### Matching a required density of states near the Fermi level within crystals of space group Immm

The search covers 12 crystals of space group Immm. Target: a density of states near the Fermi level of 0.748 states/eV per atom, tolerance 0.020 states/eV per atom. Each candidate is calculated separately with r2SCAN in the unnamed code. The mean atomic mass of each candidate is already known and is listed below.

| candidate | mean atomic mass (u) |
|---|---|
| Zr2NbO6 | 41 |
| Nb2CuSi2 | 61 |
| TaNbCoRu5 | 105 |
| PtRu2 | 132 |
| Co2PtSi6 | 53 |
| TiSi2 | 35 |
| TaNb2C3 | 67 |
| Ba3LaAs2 | 117 |
| Nb2PtSi2 | 87 |
| Co2MoB4 | 37 |
| NbPS | 52 |
| NbMo3 | 95 |

Earlier results for crystals of space group Immm show that a higher mean atomic mass mostly goes with a higher density of states near the Fermi level. This guides the choice among crystals of space group Immm.

The first candidate is NbMo3, with a density of states near the Fermi level of 0.473 states/eV per atom. Since the value falls short of the target, PtRu2 is chosen next for its higher mean atomic mass of 132 u. Result: 0.776 states/eV per atom. The last value is too high. Moving to a lower mean atomic mass, the next candidate is Ba3LaAs2, with 117 u. It gives 0.759 states/eV per atom. This crystal satisfies the requirement, so no further candidates are checked. Total: three runs.